The target is a transverse strain of 0.599 % for TaNbO4 (P2_1/c), within 0.100 %, and the variable to adjust is the strain along [100] under uniaxial stress. Each run was a calculation with SevenNet-0 in SevenNet 0.13.0. It should be said that runs could only be carried out at -3, -1.5, +1.5 and +3 %, and no intermediate settings were considered.

A first run was made at +1.5 %, and the result is −0.639 %. It is known that a crystal that is stretched in one direction usually shrinks across it. As the result up to this point was too low, this pointed towards −3 %, which gave 1.087 %. The last two runs, joined by a straight line, point to about −1.7 %. At −1.5 %, the closest setting to that, the value is 0.571 %. The result is within the tolerance of the target, so the search finished after three runs.